Search for a target effective hole mass among crystals of four elements

To find which of 14 crystals of four elements reaches an effective hole mass of 1.2 mₑ to within 0.1 mₑ, candidates were calculated in turn using AM05 as implemented in SIESTA. The crystal structures used in these calculations had previously been relaxed with PBEsol. For each candidate, the minimum direct gap had already been calculated. These values are as follows.

| candidate | minimum direct gap (eV) |
|---|---|
| SrZr2PbO6 (I-42m) | 3.408 |
| ZrTiPb2O6 (R3m) | 2.739 |
| Mg4TeSe2S (P3m1) | 1.560 |
| AlGaIn2P4 (I-4) | 1.631 |
| CaHfAl2O6 (Imm2) | 4.118 |
| Zn4TeSe2S (P3m1) | 0.491 |
| Sr3ZrTi2O9 (P-3m1) | 2.385 |
| Mg2SiGeO6 (Cc) | 3.445 |
| Al2GaSb2As (I-4m2) | 0.495 |
| YScAl2N4 (Pmmm) | 0.591 |
| RbKAs2F12 (P-1) | 5.128 |
| Li2TaNbO6 (R-3) | 2.926 |
| TiSn2Pb3O9 (Pm) | 1.792 |
| YSc3InN5 (R3m) | 1.208 |

The choice was guided by earlier results for crystals of four elements, in which a larger minimum direct gap usually accompanied a larger effective hole mass.

1. Starting with YSc3InN5, the calculation gives an effective hole mass of 0.4 mₑ.
2. As the value is below the target, Sr3ZrTi2O9 is chosen next for its larger minimum direct gap of 2.385 eV, and it gives 1.2 mₑ.

This crystal is therefore the one that was sought, and the search ended there.